## Matching a wanted minimum direct gap for Sr2HfTiO6 (P4/mmm) by adjusting the strain along [001] under uniaxial stress

Target: a minimum direct gap of 2.468 eV for Sr2HfTiO6 (P4/mmm), give or take 0.006 eV. The setting to find is the strain along [001] under uniaxial stress. Calculations are done with PBEsol in VASP. The available settings are -1.2, 0, +1.2 and +2.4 %. There are no runs at any other setting.

We start at 0 %. That gives 2.518 eV. That is too high, and one run does not tell us which way to go. So a second run at -1.2 %: it gives 2.546 eV. A straight line through the last two runs reaches the target at about +2.1 %. The nearest available setting is +2.4 %, which gives 2.422 eV. Draw a straight line through the last two points: it hits the target near +1.1 %. We take +1.2 %, the closest setting, and get 2.468 eV. Inside the tolerance. The search finishes after four runs.